Which of the crystals of the CsCl type has the wanted heat capacity at 300 K

The task: among 14 crystals of the CsCl type, find one with a heat capacity at 300 K of 22.87 J/(K·mol of atoms), within 0.10 J/(K·mol of atoms). Each candidate is calculated in turn with PET-OMAD-S in UPET.

The table lists the known mean atomic mass of each candidate:

```json
[
  {"candidate": "VCr", "mean atomic mass (u)": 51},
  {"candidate": "GaRh", "mean atomic mass (u)": 86},
  {"candidate": "ScPt", "mean atomic mass (u)": 120},
  {"candidate": "YAu", "mean atomic mass (u)": 143},
  {"candidate": "ScPd", "mean atomic mass (u)": 76},
  {"candidate": "YAg", "mean atomic mass (u)": 98},
  {"candidate": "YCu", "mean atomic mass (u)": 76},
  {"candidate": "LuAu", "mean atomic mass (u)": 186},
  {"candidate": "LuMg", "mean atomic mass (u)": 100},
  {"candidate": "SrCd", "mean atomic mass (u)": 100},
  {"candidate": "CrMo", "mean atomic mass (u)": 74},
  {"candidate": "FeSi", "mean atomic mass (u)": 42},
  {"candidate": "LiPd", "mean atomic mass (u)": 57},
  {"candidate": "AlCo", "mean atomic mass (u)": 43}
]
```

Among crystals of the CsCl type, a higher mean atomic mass mostly goes with a higher heat capacity at 300 K. Earlier results show this. We use it to pick the next candidate.

First up: GaRh, with a heat capacity at 300 K of 24.35 J/(K·mol of atoms). Above target, so the search turns to a lower mean atomic mass. AlCo has 43 u and gives 21.73 J/(K·mol of atoms). Linear estimate: mean atomic mass near 62 u. Of the remaining crystals, LiPd is closest (57 u). The calculation gives 22.12 J/(K·mol of atoms). Below target, so the search turns to a higher mean atomic mass. YCu has 76 u and gives 24.80 J/(K·mol of atoms). The value is above the target. Next is CrMo, with a lower mean atomic mass of 74 u. It gives 22.91 J/(K·mol of atoms). That is close enough to 22.87 J/(K·mol of atoms). The search ends after five runs.